The aim is to find, among 12 crystals of space group Pm, one with a shear modulus of 37.31 GPa, within 2.00 GPa. Candidates are calculated one after the other with GFN1-xTB in tblite.

From earlier calculations, the volume per atom is known for each candidate. The values are:

```
candidate	volume per atom (Å³)
Al2Ga4As3P3	22.607
Al8As3P5	21.420
Ga4SbAs2P	24.752
Ga8As3P5	23.003
AlGa5As3P3	22.891
AlGa2BiP4	22.922
Al2Ga3InAs4P2	23.076
In8As3P5	27.089
AlGa2InAsP3	23.028
Si5SnN8	11.566
HfTi5C3N3	9.806
Al2AsP	21.442
```

The search is guided by earlier results for crystals of space group Pm, in which a larger volume per atom mostly came with a lower shear modulus.

1. For AlGa2InAsP3, the first candidate, the shear modulus is 31.84 GPa.
2. The value is too low. The candidate Al8As3P5 has a smaller volume per atom, 21.420 Å³, and its result is 34.28 GPa.
3. Too low. A crystal with a smaller volume per atom is chosen, Si5SnN8 (11.566 Å³), and gives 73.44 GPa.

Outcome: no crystal found. Taken together, the results and the search rule put the expected volume per atom between 11.566 Å³ and 21.420 Å³. None of the candidates not yet computed falls in this interval. Closest value obtained: 34.28 GPa, for Al8As3P5.